This section seeks, among 8 crystals of space group R-3m, a crystal whose density of states near the Fermi level equals 0.685 states/eV per atom to within 0.010 states/eV per atom, with each candidate calculated in turn using MS0 as implemented in VASP. As a starting point, the table below collects the volume per atom of each candidate, as obtained in earlier calculations.

```
candidate  volume per atom (Å³)
LaZrN2                    14.52
Y2C                       23.20
TiNiSi4                   14.61
YZrN2                     13.14
GaIr                      13.98
TaNiSi4                   14.63
Lu2C                      20.41
LuZrN2                    12.55
```

The choice of candidates is guided by earlier results for crystals of space group R-3m, in which the density of states near the Fermi level is mostly higher where the volume per atom is larger.

The search begins with GaIr, whose density of states near the Fermi level comes out as 0.554 states/eV per atom.

With the value too low, the next choice is TaNiSi4, which has a larger volume per atom of 14.63 Å³ and gives 0.407 states/eV per atom.

This result for TaNiSi4 departs from the expected trend and moves away from the target, a sign that other factors besides the volume per atom play a part. The search is therefore continued. Because the value is below the target, Lu2C is tried next, since its volume per atom of 20.41 Å³ is larger. It returns 0.600 states/eV per atom.

From a straight line through the last two results, the target should correspond to a volume per atom of roughly 22.96 Å³, and the nearest remaining candidate, Y2C with 23.20 Å³, gives 0.692 states/eV per atom.

This crystal thus meets the target of 0.685 states/eV per atom, which concludes the search.